Search over biaxial strain in the (100) plane for ScAl3N4 (Cm): the density should come to 3.368 g/cm³ within 0.005 g/cm³. Calculations: r2SCAN, VASP 6.6.1. Calculations can be done at -1, 0, +1 and +2 % only.

At 0 % the calculation gives 3.331 g/cm³. The last result is too low, and stretching a crystal usually lowers its density. The next run therefore uses −1 % and gives 3.368 g/cm³. This is within the tolerance, so the search ends.